At which pressure does the mean nearest-neighbour distance of SnGeSiC (Pmm2) reach 2.08 Å, within 0.01 Å? Calculations with PBE+D3 in CP2K 2026.2 answer this. Only the settings 0, 4, 8 and 16 GPa are available for runs.

A first run is made at 0 GPa. It gives 2.13 Å.

Here the value is too high, and pressure usually brings the atoms closer together. This points to 8 GPa as the next setting, which yields 2.08 Å.

This is within the tolerance of the target, so the search ends after two runs.